At which share of Cl replaced by Br does the lattice parameter a of TiCl4 (C2/c) reach 12.2243 Å, within 0.0200 Å? Calculations with PBE+D3(BJ) in VASP answer this. Calculations are available only at the following settings: 0, 25, 50, 75 and 100 %.

A first calculation at 25 % yields 11.8384 Å. The value is below the target, but the direction is not yet known, so we try 50 %. This gives 12.0139 Å. A straight line through the last two runs reaches the target at about 80 %. The nearest available setting is 75 %, which gives 12.2134 Å. That falls within the tolerance, which ends the search. It took three runs in total.